Finding the pressure at which Al2Ga (I4/mmm) has the desired lattice parameter c

The aim is to find the pressure at which the lattice parameter c of Al2Ga (I4/mmm) comes to 11.6525 Å, within 0.0200 Å. Calculations with PBE in SIESTA are used for this. The available settings are limited to 0, 2.5, 5 and 7.5 GPa, and no runs can be made at other values.

The initial run at 0 GPa gives a value of 11.9847 Å. As pressure usually shortens the lattice parameters, and the present result is too high, the setting 2.5 GPa lies on the appropriate side. Its run gives 11.8613 Å.

The last two runs, joined by a straight line, point to about 6.7 GPa. At 7.5 GPa, the nearest setting available, the result is 11.6625 Å. The result lies within the tolerance of the target value, so the search is complete after three runs.